### Selecting from crystals that contain chlorine by effective electron mass

The task is to find which of 11 crystals that contain chlorine has an effective electron mass of 0.20 mₑ, within 0.02 mₑ. The effective electron mass is calculated for one candidate at a time, with PBEsol in FLEUR. The band gap of each candidate is known from earlier calculations. The table lists these values.

| candidate | band gap (eV) |
|---|---|
| ZrPCl (P-4m2) | 0.4 |
| Rb4Br3Cl (Im-3m) | 4.2 |
| CsPbI2Cl (Pmmm) | 2.2 |
| Cs3NaCl4 (Pm-3m) | 4.1 |
| Rb3AgCl4 (Pm-3m) | 1.8 |
| Li4PCl (R-3m) | 0.6 |
| Cs2NaYCl6 (Fm-3m) | 5.0 |
| Ag2ICl (P3m1) | 0.8 |
| SrClF (P4/nmm) | 5.7 |
| RbAg3Cl4 (Pm-3m) | 1.0 |
| Cs2BrCl (P4/mmm) | 4.7 |

For crystals that contain chlorine, earlier results link band gap and effective electron mass. A higher value of one mostly comes with a higher value of the other. The choice of candidates follows this.

The first run is for Rb4Br3Cl. It gives 0.32 mₑ. The target is lower than this. A smaller band gap is needed. Cs3NaCl4, with 4.1 eV, yields 0.48 mₑ. Cs3NaCl4 does not follow the rule of thumb. Its result lies further from the target. Clearly the band gap is not the whole story, and the search continues. To bring the result down toward the target, we choose a smaller band gap: CsPbI2Cl with 2.2 eV, giving 0.77 mₑ. The value for CsPbI2Cl moved away from the target. This shows that the band gap is only part of the picture. The search proceeds. Being too high, the result points towards a smaller band gap. The choice falls on Li4PCl (0.6 eV), which gives 0.32 mₑ. This result is too high. A crystal with a smaller band gap is therefore next. This is ZrPCl, with a band gap of 0.4 eV. It gives 0.21 mₑ. The target of 0.20 mₑ is reached within the tolerance. This crystal is the answer, found after five runs.